One at a time, 10 films that contain oxygen are calculated with HSE06@PBE in GPAW 26.7.0 until one gives an ionisation energy of 7.55 eV within 0.10 eV. Geometry relaxation had been carried out with r2SCAN before these calculations.

Previously calculated values of the band gap for all candidates are collected in the table that follows.

```
candidate          crystal structure                    film  band gap (eV)
GaAgO2(11-20)                   R-3m                   9.0 Å          1.938
HfO2(001)                       Pnma                  13.0 Å          5.500
Ge2SnO6(001)                    C2/c                   7.9 Å          2.667
NaNO2(010)                      Imm2                   8.1 Å          3.737
MgO(001)                           –  8 Å, Mg at the surface          5.162
MgZn2Cd3O6(10-10)               P31m                  10.1 Å          2.291
CdHClO(11-20)                 P6_3mc                   3.7 Å          5.053
HfSnO4(100)                     Cmmm                  13.5 Å          3.178
KClO3(11-20)                     R3m                  11.4 Å          6.747
Sr2HfSiO6(110)                 Fm-3m                  10.9 Å          2.903
```

For films that contain oxygen, earlier results show that a larger band gap mostly goes with a higher ionisation energy. This trend guides the choice of the next candidate. The calculation for MgO(001) comes first and returns 6.51 eV. Next is KClO3(11-20), whose band gap of 6.747 eV is larger. Its result is 7.52 eV. Since this agrees with the target of 7.55 eV, the search ends with this crystal.